The aim is to find the pressure that gives VSi2B (R3m) a lattice parameter a of 2.92 Å, within 0.01 Å. This is worked out with a series of calculations using PBEsol in GPAW. Runs are possible at 0, 2, 4 and 8 GPa, and at no other settings.

A first calculation at 2 GPa yields 2.97 Å. The value so far is too high. Since pressure usually shortens the lattice parameters, the next setting to try is 8 GPa, which gives 2.93 Å. This is close enough to the target of 2.92 Å, and the search stops.